### Adjustment of biaxial strain in the (001) plane to set the volume per atom of TiNbSbO6 (P-1)

Target: volume per atom of TiNbSbO6 (P-1) equal to 11.990 Å³ ± 0.020 Å³, varying the biaxial strain in the (001) plane. Method: PBEsol, run in VASP. Runs can be performed at -1, -0.5, 0, +0.5 and +1 %, and at no other setting.

Run 1: at 0 %, result 12.155 Å³. The setting −0.5 % is chosen next, since the value so far is too high and stretching a crystal usually gives it more volume. The calculation at −0.5 % gives 12.076 Å³.

Assuming a straight line through the last two results, the target lies near −1.04 %. The run is made at the closest available setting, −1 %, and gives 11.996 Å³. The deviation from 11.990 Å³ is within the tolerance. The search is complete after three runs.

A complete record of the runs, in the order carried out, is given below.

```
strain (%)	volume per atom (Å³)
0	12.155
-0.5	12.076
-1	11.996
```